Tuning the density of In2AsP (P3m1) by varying the share of In replaced by Ga

The task is to find the share of In replaced by Ga that gives In2AsP (P3m1) a density of 4.619 g/cm³ within 0.020 g/cm³. Each run is a PBE calculation in the unnamed code. Only 0, 16.7, 66.7, 83.3 and 100 % are available as settings for the runs.

At 16.7 %, the first calculation gives 4.937 g/cm³.

The result lies above the target, so a second point is needed to find the direction. At 0 % the value is 4.975 g/cm³.

The last change went in the wrong direction, so the next run is at 66.7 % on the other side. That gives 4.768 g/cm³.

The last step went the right way but not far enough, so the next run is at 100 %, further along. It gives 4.582 g/cm³.

Since the results at 66.7 % and 100 % bracket the target, I ran 83.3 % next, which lies between them. It gives 4.678 g/cm³.

There is no setting between 83.3 % and 100 %, and the target of 4.619 g/cm³ sits between their results without either being within the tolerance. The closest is 100 %, giving 4.582 g/cm³. A linear estimate for the target is about 94 %.